To find which of 11 point defects in crystals that contain nitrogen came to a defect formation energy of 9.000 eV, within 0.300 eV, candidates were calculated singly in Quantum ESPRESSO with PBEsol.

The outward shift of the neighbours of each candidate, known from earlier calculations, was as follows.

| candidate | crystal structure | defect | mean outward shift of neighbours (Å) |
|---|---|---|---|
| YSc4Al2N7 | Cm | Sc vacancy (site 4 of 4), cell of 41 atoms | 0.16 |
| Sc3AlN | Pm-3m | Al-on-N antisite, cell of 40 atoms | 0.18 |
| Al2GaN3 | P3m1 | N vacancy (next to 1 Al and 3 Ga), cell of 23 atoms | -0.07 |
| Sc3Al2N5 | C2/m | N vacancy (next to 3 Al and 3 Sc), cell of 29 atoms | 0.07 |
| Al3InN4 | Cm | Al vacancy (site 2 of 3), cell of 31 atoms | 0.28 |
| ZrNbCN | P4/mmm | C vacancy, cell of 31 atoms | 0.10 |
| Zr2CN | R-3m | N vacancy, cell of 27 atoms | 0.07 |
| TiMoN2 | P6_3/mmc | Ti vacancy, cell of 31 atoms | 0.09 |
| Sc3ZrN4 | Pm-3m | N vacancy (next to 4 Sc and 2 Zr), cell of 31 atoms | 0.08 |
| GaInN2 | R3m | N vacancy (next to 1 Ga and 3 In), cell of 27 atoms | -0.08 |
| TaMoN2 | P-3m1 | Ta vacancy, cell of 35 atoms | 0.02 |

In earlier results for point defects in crystals that contain nitrogen, those with a larger outward shift of the neighbours tended to have a higher defect formation energy. Candidates were chosen with this in mind.

1. The search began with the C vacancy in ZrNbCN, which gave 0.243 eV.
2. To raise the value, the Al vacancy in Al3InN4 was calculated next, its outward shift of the neighbours being 0.28 Å and thus larger. The result was 8.899 eV.

This crystal matched the target of 9.000 eV, and the search was ended after two runs.